# Tuning the lattice parameter b of AlInSbP (Pmm2) by pressure

We look for the pressure that brings the lattice parameter b of AlInSbP (Pmm2) to 5.345 Å, to within 0.003 Å, calculating with PET-OMat-S in UPET 0.3.1. The settings available for the runs were 0, 0.5, 1, 1.5 and 2 GPa, and no others.

We start at 0 GPa, which gives 5.358 Å. The value so far is too high. Since pressure usually shortens the lattice parameters, the next setting should lie on the side that corrects this, so we try 0.5 GPa, which gives 5.344 Å. Since the result now agrees with the target within the tolerance, no further runs are needed.